## Determination of the biaxial strain in the (0001) plane that yields a prescribed mean nearest-neighbour distance in GaInS3 (R3c)

A sequence of runs with SevenNet-l3i5+D3(BJ) in SevenNet is carried out to identify the biaxial strain in the (0001) plane at which the mean nearest-neighbour distance of GaInS3 (R3c) equals 2.409 Å within 0.002 Å. The settings considered here are restricted to -3, -1.5, 0, +1.5 and +3 %.

An initial run is made at -1.5 % and results in 2.398 Å. It is known that stretching a crystal usually moves its atoms apart. With the current value too low, the calculation was therefore repeated at +1.5 %, which yielded 2.422 Å. From a straight line through the two most recent results, the target is expected at about -0.1 %. The run is made at 0 %, the nearest available setting, and gives 2.410 Å. The result is therefore sufficiently close to the target of 2.409 Å, and no further runs were needed.